Finding the biaxial strain in the (001) plane that gives WO3 (P2_1/c) the wanted band gap

This entry tracks the search for the biaxial strain in the (001) plane that brings the band gap of WO3 (P2_1/c) to 1.459 eV, within 0.010 eV, using PBEsol calculations in GPAW. We only have calculations at -0.75, 0, +0.75 and +1.5 %, so those are the settings to choose from.

The first run, at 0 %, gives 1.690 eV. Too high so far. To see which way the value moves, we add a run at +1.5 %, which gives 1.459 eV. This is close enough to the target of 1.459 eV, and the search ends after two runs.